This entry searches 10 crystals of space group Pmm2 that contain phosphorus for a mean nearest-neighbour distance of 2.21 Å within 0.02 Å. Each candidate is calculated in turn with PET-MAD-S 1.6 in UPET 0.3.1.

The mean atomic mass is already known for each candidate:

```
candidate   mean atomic mass (u)
Al2In2Sb3P                 84.98
Al4SbAsP2                  45.82
In4B4As3P5                 55.13
Mg4PTe2Br                  57.91
GaBAsP                     46.61
Hg3SbP                    150.90
AlGaPN                     35.42
Cd3SbP                     97.99
Al4Sb2AsP                  57.17
Zn3SbP                     69.77
```

Among crystals of space group Pmm2 that contain phosphorus, a higher mean atomic mass has mostly gone with a larger mean nearest-neighbour distance in earlier results. The choice of the next candidate relies on this, within crystals of space group Pmm2 that contain phosphorus only.

1. Cd3SbP comes first and gives 2.74 Å.
2. This is too high, so a crystal with a lower mean atomic mass is next: AlGaPN, with 35.42 u. It gives 2.07 Å.
3. The last two results, joined by a straight line, point to a mean atomic mass of about 48.49 u. Of the remaining crystals, GaBAsP (46.61 u) is nearest, with 2.15 Å.
4. A straight line through the last two results puts the target at a mean atomic mass of about 55.00 u. In4B4As3P5 comes nearest among those left (55.13 u) and gives 2.20 Å.

This crystal is the one that was looked for. No further candidates are checked.